## Determination of the thickness of a film with (11-20) faces required for a target mean nearest-neighbour distance in TiV2C2 (R-3m)

Calculations at the r2SCAN+D3(BJ) level with the unnamed code were used to find the thickness of a film with (11-20) faces for which the mean nearest-neighbour distance of TiV2C2 (R-3m) equals 1.9807 Å to within 0.0010 Å. The available settings are restricted to 5.9, 7.3, 8.8 and 10.3 Å.

The search was started at 8.8 Å, where 1.9719 Å was found.

The first result is below the target, so a second point at 10.3 Å was calculated to find the direction of change. A value of 1.9804 Å was obtained. The target of 1.9807 Å is thus met within the tolerance, and the search was concluded after two runs.